The task: find, among 12 crystals that contain gallium, a crystal whose formation energy comes within 0.0700 eV/atom of -2.1039 eV/atom. SIESTA computes one candidate after the other with PBEsol. Earlier work has calculated the volume per atom for all candidates. The table lists them.

```
candidate    structure  volume per atom (Å³)
LiGaO2        P4_12_12                11.402
MgGaN           P4/nmm                12.685
BaGaGeF         P4/nmm                21.769
Mg2GaCuSe4       I-42m                24.368
GaIn4Bi3As2      I-4m2                32.937
Ga2In2SiO8        C2/m                12.270
GaCd2AuO4         Aem2                14.959
AlGaSbP           P3m1                24.900
AlGa3Te2S4          Cm                25.297
AlGa3InSb5         R3m                30.432
Al4GaSb5            Cm                29.526
Ga3SbAs2         I-4m2                25.001
```

Among crystals that contain gallium, a larger volume per atom mostly goes with a higher formation energy, according to earlier results. The search uses this to pick its next candidate.

First up is Al4GaSb5, yielding -0.1286 eV/atom.

To bring the value down, we try LiGaO2, with a volume per atom of 11.402 Å³, which is smaller. It returns -2.0717 eV/atom.

This crystal fits the target, and the search finishes after two runs.